The task was to find, among 12 crystals with the fluorite structure, one whose bulk modulus was 191.36 GPa within 6.00 GPa. Candidates were calculated one at a time with PET-OMAD-S in UPET 0.3.1. The mean nearest-neighbour distance of each candidate was known from earlier calculations:

| candidate | mean nearest-neighbour distance (Å) |
|---|---|
| PdSi2 | 2.49 |
| CoSi2 | 2.30 |
| SrCl2 | 2.99 |
| ScH2 | 2.05 |
| PdGe2 | 2.59 |
| BaCl2 | 3.14 |
| ZrO2 | 2.19 |
| HgF2 | 2.40 |
| CaCl2 | 2.87 |
| SiPb2 | 3.02 |
| SrF2 | 2.49 |
| SiGe2 | 2.65 |

We relied on a trend seen earlier for crystals with the fluorite structure, where those with a larger mean nearest-neighbour distance mostly had a lower bulk modulus.

1. First, SrCl2 was calculated and gave 36.57 GPa.
2. The value fell short of the target, so we moved to a smaller mean nearest-neighbour distance and took CoSi2 (2.30 Å), which gave 194.47 GPa.

With this result the crystal was identified, and the search was complete.